Search over pressure for a wanted effective hole mass of Nb2Pb4O9 (P-3m1)

For Nb2Pb4O9 (P-3m1), the pressure was sought at which the effective hole mass equals 1.652 mₑ, within 0.006 mₑ. The answer was obtained from PBE calculations in VASP. The settings at which runs are possible are limited to 0, 2, 4 and 8 GPa.

A first run was made at 0 GPa and gave 1.535 mₑ. Since the first run already used an extreme setting and its value came out too low, the search could only continue in one direction. The next run was made at 4 GPa, which gave 1.651 mₑ. With this result the target of 1.652 mₑ is reached within the tolerance, and the search was ended after two runs.